Target density of Hf2VAlO8 (I-4): scan over biaxial strain in the (001) plane

The task was to find the biaxial strain in the (001) plane at which the density of Hf2VAlO8 (I-4) reached 7.15 g/cm³, within 0.01 g/cm³. This was answered with calculations using PET-OMat-S in UPET. Only the settings 0, +1.2, +2.4 and +3.6 % were accessible to the calculations.

Starting at 0 %, the calculation returned 7.45 g/cm³. So far the value had been too high. It is established that stretching a crystal usually lowers its density, so +1.2 % was chosen for the next run, and it gave 7.34 g/cm³. A straight line through the last two runs reached the target at about +3.3 %. The nearest available setting was +3.6 %, which gave 7.15 g/cm³. That result was close enough to 7.15 g/cm³, so the search stopped after three runs.